**Sodium vacancies with a prescribed defect formation energy**

Which of the 11 sodium vacancies has a defect formation energy of 1.8 eV, within 0.1 eV, is found by calculating candidates in turn with PBEsol in GPAW.

Earlier calculations give the outward shift of the neighbours for each candidate, as listed below.

| candidate | crystal structure | defect | mean outward shift of neighbours (Å) |
|---|---|---|---|
| NaH | rock salt | Na vacancy, cell of 53 atoms | 0.17 |
| Na3Li3I2Cl4 | P2/m | Na vacancy (next to 3 Cl and 3 I), cell of 23 atoms | -0.01 |
| NaCoO2 | P6_3/mmc | Na vacancy, cell of 31 atoms | 0.04 |
| Cs2NaCl3 | P-3m1 | Na vacancy, cell of 23 atoms | 0.21 |
| NaPt3B | P6/mmm | Na vacancy (14-fold site), cell of 29 atoms | -0.05 |
| Na3AlGeSe | Ima2 | Na vacancy (6-fold site), cell of 23 atoms | 0.04 |
| Na2BrN | P-6m2 | Na vacancy (next to 3 Br, 3 N and 3 Na), cell of 31 atoms | -0.13 |
| Na2MgZnAs2 | P-4m2 | Na vacancy, −2% biaxial strain in the (001) plane, cell of 23 atoms | -0.05 |
| NaCl | rock salt | Na vacancy, cell of 31 atoms | 0.08 |
| NaMnAs | P4/nmm | Na vacancy, cell of 23 atoms | -0.03 |
| Na3AlP2 | Ibam | Na vacancy (6-fold site), cell of 23 atoms | 0.07 |

For sodium vacancies, earlier results indicate that the defect formation energy is mostly higher where the outward shift of the neighbours is larger. The choice of candidates follows this trend.

1. First candidate: the Na vacancy in NaCoO2, with 1.6 eV.
2. Too low. Next is a crystal with a larger outward shift of the neighbours, namely the Na vacancy in Na3AlP2 (0.07 Å), which gives 1.8 eV.

The tolerance is met, and the search ends with this crystal.